### Searching crystals that contain selenium for a target volume per atom

The question here is which of 9 crystals that contain selenium has a volume per atom of 15.9 Å³, to within 0.6 Å³. We calculate the volume per atom for one candidate at a time with PBE+U in VASP 6.6.1. The mean atomic mass of all candidates is already available, as shown in the following table.

```json
[
  {"candidate": "Ba4Co6SeO16 (Fmm2)", "mean atomic mass (u)": 45.8},
  {"candidate": "CdPb2SeS2 (P3m1)", "mean atomic mass (u)": 111.7},
  {"candidate": "CsGd2Ag3Se5 (Cmcm)", "mean atomic mass (u)": 106.0},
  {"candidate": "EuHgSnSe4 (Ama2)", "mean atomic mass (u)": 112.4},
  {"candidate": "V2Se2O11 (C2/c)", "mean atomic mass (u)": 29.1},
  {"candidate": "ZnSe (zinc blende)", "mean atomic mass (u)": 72.2},
  {"candidate": "RbGdCdSe3 (Cmcm)", "mean atomic mass (u)": 98.7},
  {"candidate": "CuSe (P4_2/mmc)", "mean atomic mass (u)": 71.3},
  {"candidate": "ZnHgSeS (P3m1)", "mean atomic mass (u)": 94.3}
]
```

In earlier work on crystals that contain selenium, the volume per atom has generally been larger where the mean atomic mass is higher, so we pick candidates with that in mind. The first candidate is RbGdCdSe3, and its volume per atom comes out as 31.9 Å³. The result is too high. Choosing a lower mean atomic mass, we take V2Se2O11, whose mean atomic mass is 29.1 u, and get 14.3 Å³. Too low, then, so we look for a higher mean atomic mass and pick Ba4Co6SeO16 (45.8 u). The result is 18.3 Å³. The search has ended without a match. Going by the results so far and the rule that guided the search, the crystal we are after should have a mean atomic mass between 29.1 u and 45.8 u, but none of the untried candidates falls in that range. The nearest result was for V2Se2O11, at 14.3 Å³.